**A chosen band gap sought among crystals that contain oxygen**

Calculations with PBE+D3(BJ) in SIESTA were used to find, among 12 crystals that contain oxygen, one whose band gap is 3.27 eV, within 0.09 eV. One candidate was calculated at a time. All structures used here had first been relaxed with PBE.

Below, each candidate is given with its mean atomic mass, which was known in advance.

```json
[
  {"candidate": "SnSiO4 (I4_1md)", "mean atomic mass (u)": 35.13},
  {"candidate": "MgH2SeO5 (C2/c)", "mean atomic mass (u)": 20.59},
  {"candidate": "Ga2O3 (C2/m)", "mean atomic mass (u)": 37.49},
  {"candidate": "AlGa2InO6 (Cm)", "mean atomic mass (u)": 37.72},
  {"candidate": "Na4SiGeO6 (Cm)", "mean atomic mass (u)": 24.06},
  {"candidate": "LaLuO3 (Pnma)", "mean atomic mass (u)": 72.38},
  {"candidate": "Mg3ZnO4 (R-3m)", "mean atomic mass (u)": 25.29},
  {"candidate": "MgZn3O4 (Amm2)", "mean atomic mass (u)": 35.56},
  {"candidate": "Ga2O3 (R-3c)", "mean atomic mass (u)": 37.49},
  {"candidate": "SiO2 (P4_12_12)", "mean atomic mass (u)": 20.03},
  {"candidate": "Al2GaInO6 (Cm)", "mean atomic mass (u)": 33.45},
  {"candidate": "Zn2SiO4 (I-42d)", "mean atomic mass (u)": 31.83}
]
```

The candidates were chosen with the help of earlier results for crystals that contain oxygen, in which a higher mean atomic mass mostly goes together with a smaller band gap.

A value of 1.99 eV was obtained for AlGa2InO6, the first candidate. Too low, so the search moved to a lower mean atomic mass, choosing MgH2SeO5 at 20.59 u. It gave 3.27 eV. A value of 3.27 eV was obtained for MgH2SeO5, which meets the target of 3.27 eV. Two runs were needed in all.